The question is at which biaxial strain in the (001) plane the mean nearest-neighbour distance of ScN (rock salt) equals 2.2455 Å, to within 0.0040 Å. It is answered by PBE calculations carried out in CP2K. Runs are available only at the following settings: 0, +1.5, +3 and +4.5 %.

Run 1, at 0 %: 2.2563 Å. First run: boundary setting, value too high. Consequently only one direction is open. The next run, with +1.5 %, returns 2.2377 Å. The search ends without a setting that satisfies the tolerance. Adjacent settings 0 % and +1.5 % bracket the target of 2.2455 Å, but both miss it by more than the tolerance. +1.5 % comes closest, with 2.2377 Å. By linear interpolation, the target would be reached at about +0.9 %.